### Search over pressure for a prescribed lattice parameter b of Fe2Co2Ni (C2/m)

This section describes a search for the pressure at which the calculated lattice parameter b of Fe2Co2Ni (C2/m) equals 2.476 Å within 0.002 Å. All runs used EAM as implemented in LAMMPS. Runs are available at 0, 2.5, 5 and 10 GPa and at no other settings.

The first run, at 0 GPa, gives 2.522 Å. The value obtained so far is too high. Since pressure usually shortens the lattice parameters, the next run was made at 2.5 GPa, which gives 2.510 Å. A straight line through the last two runs reaches the target at about 9.6 GPa. The nearest available setting is 10 GPa, which gives 2.477 Å. As this falls within the tolerance, the search stops, having taken three runs in total.